Find the thickness of a film with (110) faces for which the minimum direct gap of Mg2ZnCdO4 (P4mm) is 1.69 eV, to within 0.01 eV. The minimum direct gap comes from PBE calculations in GPAW. The available settings are 4.4, 6.6, 8.9 and 11.1 Å. There are no runs at any other setting.

The first run is at 4.4 Å and gives 1.77 eV. Too high at an extreme setting means the search can only move one way. The next run uses 6.6 Å and returns 1.69 eV. That is within the tolerance, so the search stops here.